Biaxial strain in the (001) plane as a means of setting the density of Sn (I4_1/amd)

The question taken up next concerns Sn (I4_1/amd): which biaxial strain in the (001) plane gives it a density of 7.16 g/cm³, to within 0.01 g/cm³? It is settled by calculations with PBE+D3(BJ) in VASP 6.6.1. Calculations are available at 0, +0.8, +1.6 and +2.4 % and at no other settings.

The first run, at 0 %, gives 7.25 g/cm³. With the current result too high, the next step follows from the fact that stretching a crystal usually lowers its density. That step is +1.6 %, and its value is 7.14 g/cm³. The target lies between the results at 0 % and +1.6 %, so the next run is at +0.8 %, between the two. It gives 7.20 g/cm³. No available setting meets the target of 7.16 g/cm³ within the tolerance. It lies between the results for +0.8 % and +1.6 %, which are neighbours, and the nearer one is +1.6 %, giving 7.14 g/cm³. Joining the two results by a straight line gives about +1.33 %.

All runs described above are collected in the following table, in the order in which they were carried out.

| strain (%) | density (g/cm³) |
|---|---|
| 0 | 7.25 |
| 1.6 | 7.14 |
| 0.8 | 7.20 |